This section determines the pressure at which the lattice parameter c of WMoO6 (P4/nmm) equals 7.7600 Å to within 0.0100 Å, using r2SCAN calculations in VASP 6.6.1. Calculations can be carried out only at 0, 2.5, 5 and 10 GPa.

A first calculation at 0 GPa gives 8.0403 Å. The current value is too high. It is known that pressure usually shortens the lattice parameters. The search therefore moves to 5 GPa, which yields 7.8694 Å. From a linear estimate based on the last two runs, the target lies at about 8.2 GPa. The next run is therefore made at 10 GPa, the nearest available setting, and gives 7.7668 Å. The result is within the tolerance, so the search is complete after three runs.